**Searching crystals with the Heusler structure that contain tin for a target density**

Among 12 crystals with the Heusler structure that contain tin, we search for a density of 11.2 g/cm³, with a tolerance of 0.3 g/cm³. The density is calculated for one candidate after another, with r2SCAN in GPAW 26.7.0. The following table lists the mean atomic mass of the candidates, which is already known.

<table>
<tr><th>candidate</th><th>mean atomic mass (u)</th></tr>
<tr><td>Mn2WSn</td><td>103</td></tr>
<tr><td>LiNi2Sn</td><td>61</td></tr>
<tr><td>HfAu2Sn</td><td>173</td></tr>
<tr><td>LiPd2Sn</td><td>85</td></tr>
<tr><td>LiAg2Sn</td><td>85</td></tr>
<tr><td>MnAu2Sn</td><td>142</td></tr>
<tr><td>NiAu2Sn</td><td>143</td></tr>
<tr><td>LiPt2Sn</td><td>129</td></tr>
<tr><td>HfNi2Sn</td><td>104</td></tr>
<tr><td>TiFe2Sn</td><td>70</td></tr>
<tr><td>Li2LaSn</td><td>68</td></tr>
<tr><td>CuRh2Sn</td><td>97</td></tr>
</table>

Among crystals with the Heusler structure that contain tin, a higher mean atomic mass mostly goes with a higher density. This is known from earlier results. It guided my choice. We start with LiPd2Sn. The result is 9.0 g/cm³. The value is too low, so the next crystal needs a higher mean atomic mass. We try HfNi2Sn (104 u) and get 11.4 g/cm³. It meets the target within the tolerance. The search needed two runs to find this crystal.